## Mean nearest-neighbour distance of SiGeSn2O8 (Pmmm) as a function of biaxial strain in the (100) plane

At which biaxial strain in the (100) plane does the mean nearest-neighbour distance of SiGeSn2O8 (Pmmm) come to 1.9512 Å? The answer is found by calculations with MACE-MPA-0 in MACE. A deviation of up to 0.0010 Å is accepted. Calculations are restricted to the settings -1, 0, +1 and +2 %.

The starting setting is -1 %. The calculated value there is 1.9267 Å.
The value so far is too low. Since stretching a crystal usually moves its atoms apart, the next setting is taken from the side this points to. That setting is 0 %. It gives 1.9398 Å.
Fitting a straight line to the last two runs gives an estimate of +0.9 %. The run is made at +1 %, the nearest available setting. The result is 1.9493 Å.
The last step fell short. The search continues past it, at +2 %. The calculation gives 1.9544 Å.
Between +1 % and +2 % there is no further setting to try. The target of 1.9512 Å falls between their two results, but both miss the tolerance. The best available setting is +1 %, which gives 1.9493 Å. A linear estimate puts the target at roughly +1.4 %.

All runs from this workflow are collected in the following table. They appear in the order of execution.

| strain (%) | mean nearest-neighbour distance (Å) |
|---|---|
| -1 | 1.9267 |
| 0 | 1.9398 |
| 1 | 1.9493 |
| 2 | 1.9544 |